Question: at which strain along [0001] under uniaxial stress does the basal-plane product of resistivity and mean free path of Al3Pt2 (P-3m1) reach 14.51 ×10⁻¹⁶ Ω m², within 0.01 ×10⁻¹⁶ Ω m²? Answered by calculations with r2SCAN in the unnamed code. Settings that can be run are limited to -0.5, 0, +0.5 and +1 %.

Starting at +1 %, the result is 14.70 ×10⁻¹⁶ Ω m². The starting setting was the end of the available range, and its value was too high. The search can move in one direction only. Next: 0 %, giving 14.51 ×10⁻¹⁶ Ω m². The target was 14.51 ×10⁻¹⁶ Ω m², and this result is within tolerance. Done.